## Which thickness of a film with (11-20) faces gives GaAlP2 (P3m1) the ionisation energy we want?

Here the task is to tune the thickness of a film with (11-20) faces until the ionisation energy of GaAlP2 (P3m1) is 5.78 eV, within 0.01 eV. The runs are done with optB88-vdW in SIESTA. All calculations start from structures relaxed beforehand with r2SCAN. You can only run the calculation at the following settings: 3.8, 5.8, 7.7 and 9.6 Å.

At 7.7 Å, the first calculation gives 5.74 eV.

The value lies below the target, and one run alone does not show the direction. So we also calculate at 5.8 Å and get 5.78 eV.

We are within the tolerance now, so the search stops here after two runs.